This part of the data set asks which of 11 crystals that contain zirconium has a shear modulus of 148 GPa, within 5 GPa. The shear modulus is calculated for one candidate at a time with PET-OMAD-S in UPET 0.3.1. For each candidate, the formation energy is already known from previous calculations. These values are listed below.

```
candidate        structure  formation energy (eV/atom)
ZrTiCN              P4/mmm                      −1.443
Zr2HfTaN4             P3m1                      −1.776
ZrTiN2              P4/mmm                      −1.893
ZrMo2          cubic Laves                      −0.125
ZrTaWC3               P3m1                      −0.551
ZrHfNbN3              P3m1                      −1.700
ZrTi3Si4              Pmmm                      −0.600
ZrHfGa                Ima2                      −0.474
ZrNb2RuSi4              Pm                      −0.685
ZrHfTi2Si2Ge2           Pm                      −0.822
Zr5Be                  R32                       0.064
```

Among crystals that contain zirconium, earlier results suggest that the shear modulus mostly falls as the formation energy rises. The search uses this to choose the next candidate.

1. First, ZrTi3Si4 is calculated. Its shear modulus is 41 GPa.
2. To bring the result up, the search picks a crystal with a lower formation energy: Zr2HfTaN4 (−1.776 eV/atom). It gives 146 GPa.

This crystal meets the target of 148 GPa, which ends the search.